At which share of Ag replaced by Al does the volume per atom of TaCo2Ag (P4/mmm) reach 13.45 Å³, within 0.02 Å³? Calculations with PET-OMat-S in UPET 0.3.1 answer this. Runs can be made at 0, 25, 50, 75 and 100 % only.

At 75 %, the first result is 13.36 Å³. This lies below the target. To find the direction, a run at 50 % follows. It yields 13.45 Å³. This is close enough to the target. The search took two runs in all.